This section records a search for the share of Zn replaced by Mg at which the band gap of ZnSiN2 (P3m1) equals 1.5 eV to within 0.1 eV. All runs used PBE in the unnamed plane-wave code. I can only run the calculation at the following settings: 0, 33.3, 66.7 and 100 %.

The first run, at 33.3 %, gives 0.9 eV.

That is too low, and one run does not show which way to go, so I made a second run at 100 %. It gives 1.5 eV. This meets the target: at 100 % the result is 1.5 eV, after two runs in all.